The density of NbSi2 (P6_422) should come to 5.67 g/cm³, within 0.04 g/cm³. The question is which pressure achieves this, and PBE calculations in the unnamed code settle it. Runs were possible at a fixed set of values, namely -2, -1, 0, 3, 7, 15, 30, 50, 75 and 100 GPa.

A first run at 7 GPa returns 5.81 g/cm³. A known effect guides the next step: pressure raises the density. The value so far is too high. So the search moves to -2 GPa. That run gives 5.53 g/cm³. A linear estimate from the last two runs puts the target near 2.5 GPa. We run at 3 GPa, the nearest setting. The result is 5.69 g/cm³. The value falls within the tolerance. With three runs, the search is complete.